Among 9 crystals that contain carbon, I looked for a shear modulus of 82.6 GPa to within 4.0 GPa, calculating one candidate at a time with SevenNet-l3i5 in SevenNet. Here is the formation energy of each candidate, as found in earlier calculations.

```
candidate         formation energy (eV/atom)
Zr3SiC4 (P-43m)                       −0.075
ZrSi7C8 (R3m)                         −0.160
VMoC (P3m1)                           −0.303
HfNbCN (P3m1)                         −1.105
Hf2Ta3C5 (R-3m)                       −0.824
Cr2Mo2C3 (C2/m)                       −0.022
Hf2TiCN2 (P3m1)                       −1.533
NbSiC2 (P-4m2)                         0.041
TiTa2V5C4 (P3m1)                      −0.515
```

Earlier results offer a useful hint for crystals that contain carbon. Those with a higher formation energy mostly have a lower shear modulus, so I chose with that in mind.

The first candidate is VMoC, and its shear modulus comes out as 72.3 GPa. Falling short of the target, I turned to a crystal with a lower formation energy, Hf2Ta3C5 at −0.824 eV/atom. It gives 163.5 GPa. By a straight line through the last two points, the target should lie at a formation energy near −0.362 eV/atom. I chose TiTa2V5C4 (−0.515 eV/atom) and got 77.3 GPa. The window I ended up with runs from −0.824 eV/atom to −0.515 eV/atom. That is where the formation energy of the crystal I wanted ought to fall, given the rule I followed and the numbers from three runs. But none of the candidates I had yet to try has a formation energy inside it. The closest was TiTa2V5C4, at 77.3 GPa.